Search over biaxial strain in the (001) plane for a target density in BiVO4 (I4_1/amd)

At which biaxial strain in the (001) plane does the density of BiVO4 (I4_1/amd) come to 6.384 g/cm³, within 0.020 g/cm³? We answer this with calculations using PBEsol in VASP. Runs are possible only at -2.4, -1.2, 0, +1.2 and +2.4 %, and the search therefore stays within this set.

At +2.4 %, the first calculation yields 6.082 g/cm³. So far the value is too low. We know that stretching a crystal usually lowers its density. The next run therefore uses +1.2 % and returns 6.186 g/cm³. A linear estimate from the last two runs places the target near -1.1 %. We run at -1.2 %, the closest setting available, and obtain 6.393 g/cm³. This is close enough to the target of 6.384 g/cm³, and the protocol ends after three runs.